## Identification of a crystal with a prescribed formation energy among crystals that contain aluminium

Calculations with PBE in VASP 6.6.1 are used to find, among 11 crystals that contain aluminium, a crystal whose formation energy equals −2.3485 eV/atom to within 0.0100 eV/atom. Only one candidate is calculated at a time. The following table gives the known mean atomic mass of each candidate.

```
candidate           mean atomic mass (u)
ScAlGa6In4N12 (Cm)                 46.57
Al5In3As2P6 (C2)                   50.94
AlNi2Ge (P4/mmm)                   54.25
Al2Ga2SiGeO10 (P1)                 28.38
AlIn3N4 (Pmmm)                     53.43
Al2GaInAsP3 (Cm)                   50.79
Al3Ga3P5N (Cm)                     38.25
Al4CoCu (R-3m)                     38.40
Dy2Al3Fe14 (R-3m)                  62.51
Al4Ga2Fe (Cmcm)                    43.32
Al5Sb2P3 (R3m)                     47.14
```

Among crystals that contain aluminium, earlier results indicate that the formation energy is mostly higher where the mean atomic mass is higher. This trend was used in selecting candidates.

1. The calculation for ScAlGa6In4N12, chosen as the first candidate, gives −0.3713 eV/atom.
2. As the value exceeds the target, a candidate with a lower mean atomic mass is chosen, namely Al2Ga2SiGeO10 (28.38 u), which yields −2.3498 eV/atom.

This is within the tolerance of the target, −2.3485 eV/atom, and this crystal is therefore identified as the one sought. The search ended after two runs.